Finding a crystal with a chosen change in volume per atom among lanthanum-doped crystals

Our task is to find, among 12 lanthanum-doped crystals, a crystal whose change in volume per atom is -2.386 %, within 0.400 %. We use PBE in VASP and calculate one candidate after another. Here is the distance to the site's neighbours for each candidate, as found in earlier calculations:

```
candidate	crystal structure	defect	mean distance to neighbours (Å)
BiFeO3	R3c	La-doped, cell of 30 atoms	2.38
YSb	rock salt	La-doped, cell of 32 atoms	3.17
YMg	CsCl type	La-doped, cell of 32 atoms	3.34
Sr3HfTi2O9	P4/mmm	La-doped, cell of 30 atoms	2.78
BaCuRuAs2	I-4m2	La-doped, cell of 25 atoms	3.36
Y5Ir3	P4/ncc	La-doped, cell of 32 atoms	3.18
LuY3O6	R3	La-doped, cell of 30 atoms	2.45
KAu4Sn2	I4/mcm	La-doped, cell of 28 atoms	3.29
MgZnO2	P-4m2	La-doped, +2% biaxial strain in the (001) plane, cell of 32 atoms	2.28
SrCa2MgSi2	P2_1/c	La-doped, cell of 24 atoms	3.33
HfTiPb2O6	Pmm2	La-doped, cell of 40 atoms	2.47
BaO	rock salt	La-doped, cell of 32 atoms	2.53
```

Here is a helpful pattern from earlier results: among lanthanum-doped crystals, the change in volume per atom mostly falls as the distance to the site's neighbours rises. So we let the distance to the site's neighbours guide our choice.

We begin with La-doped LuY3O6, and the result is 1.383 %. The value is above the target. We move to a larger distance to the site's neighbours and pick La-doped Sr3HfTi2O9, with 2.78 Å, which gives 0.197 %. That is too high, so next we try a crystal with a larger distance to the site's neighbours: La-doped YSb, whose distance to the site's neighbours is 3.17 Å. It gives 1.103 %. La-doped YSb moved us away from the target, which the rule of thumb did not predict. This shows that the distance to the site's neighbours is only part of the story. We continue the search. We are above the target, which points to a larger distance to the site's neighbours. The next candidate is La-doped BaCuRuAs2, with a distance to the site's neighbours of 3.36 Å, and it gives -2.500 %. This crystal matches the target of -2.386 %, so we are done after four runs.